**Among crystals of two elements: which crystal has the density we need**

We look for a density of 5.3 g/cm³, within 0.2 g/cm³, among 15 crystals of two elements. The density is calculated with PBEsol in VASP, one candidate at a time.

We do not need to calculate the mean atomic mass. It is known for all candidates:

```
candidate            mean atomic mass (u)
RhSn (NiAs type)                    110.8
Si3Pb7 (R3m)                        153.5
SO2 (P4_12_12)                       21.4
Ti3Co (P4/mmm)                       50.6
Al2Ni (C2/m)                         37.6
ZrCu (CsCl type)                     77.4
ZrC (R-3m)                           51.6
AgTe3 (R3m)                         122.7
In3Ru (P4_2/mnm)                    111.4
Al3Sn (I4/mmm)                       49.9
Ni3Pd (R-3m)                         70.6
Co2Cu3 (R-3m)                        61.7
ScNi2 (cubic Laves)                  54.1
Sn9C (Cm)                           108.0
LaTl (CsCl type)                    171.6
```

To choose, we use what earlier results show for crystals of two elements. Those with a higher mean atomic mass mostly have a higher density as well.

Our first calculation is for In3Ru. It gives 8.4 g/cm³.

Too high. The next candidate should have a lower mean atomic mass. We choose ScNi2, whose mean atomic mass is 54.1 u, and get 6.8 g/cm³.

We are above the target. So we look for a lower mean atomic mass. SO2, at 21.4 u, gives 1.8 g/cm³.

From the last two results, a straight line points to a mean atomic mass of roughly 44.3 u. We take Al3Sn, with 49.9 u, as the closest. It gives 4.4 g/cm³.

The result is too low. We move to a higher mean atomic mass and take ZrC (51.6 u). It gives 5.2 g/cm³.

Target met: ZrC comes out at 5.2 g/cm³. In total we made five runs.